Which of 12 crystals that contain titanium has an effective electron mass of 0.551 mₑ, within 0.050 mₑ? The effective electron mass is calculated for one candidate at a time, with PBE in VASP. The following table gives the band gap of each candidate. All values come from earlier calculations.

| candidate | band gap (eV) |
|---|---|
| K2La2Ti3O10 (I4/mmm) | 2.08 |
| Ca2TiSnO6 (I4/m) | 2.92 |
| TiSi5C6 (R3) | 1.67 |
| HfTiN2O (Cc) | 1.77 |
| CaTiTeO2 (P4/mmm) | 0.67 |
| Ti3Bi4O12 (C2/m) | 1.80 |
| SrCaTi2O6 (Fm-3m) | 1.83 |
| Sr4ZrTi3O12 (Im-3m) | 2.05 |
| MgTiO3 (cubic perovskite) | 1.58 |
| ZrTiO4 (P2_1) | 2.62 |
| ZrTiO4 (I-4m2) | 2.19 |
| Ca2ZrTiO6 (C2/m) | 2.76 |

For crystals that contain titanium, earlier results link band gap and effective electron mass. A larger band gap mostly means a larger effective electron mass. The next candidate is chosen on that basis.

1. First: K2La2Ti3O10. Result: 0.638 mₑ.
2. The value is too high, so the search moves to a smaller band gap. Sr4ZrTi3O12 has 2.05 eV, and its result is 0.605 mₑ.
3. Too high. So the next pick has a smaller band gap. SrCaTi2O6, with 1.83 eV, gives 0.565 mₑ.

This is the crystal the search was for. The search ends.